Searching among crystals of space group P-43m that contain germanium for a given bulk modulus

In this exercise, the bulk modulus of 9 crystals of space group P-43m that contain germanium is calculated candidate by candidate with PBEsol in the unnamed code, until one is found at 93 GPa within 3 GPa.

We begin from the values of formation energy found in earlier calculations, which are given for each candidate in the table.

```
candidate,formation energy (eV/atom)
Si7Ge,0.00
Hf4PdPt3Ge4,-0.93
Ti4Ni3PtGe4,-0.77
Ti4PdPt3Ge4,-0.84
Zr4PdPt3Ge4,-0.98
Ti4NiPt3Ge4,-0.85
Sc4Au4GeSn3,-0.80
Si3Ge5,0.01
GeSn4C3,0.79
```

Earlier results for crystals of space group P-43m that contain germanium show that those with a higher formation energy mostly have a lower bulk modulus. This guides the choice of the next candidate.

The search starts at Ti4Ni3PtGe4, whose calculated bulk modulus is 162 GPa. The result exceeds the target. We therefore turn to Si3Ge5, whose formation energy is higher at 0.01 eV/atom, and obtain 78 GPa. The last two results suggest, on a straight line, a formation energy of about -0.13 eV/atom. We therefore calculate Si7Ge, whose formation energy of 0.00 eV/atom is the closest remaining, and obtain 91 GPa. This meets the requirement, and the search is complete after three runs.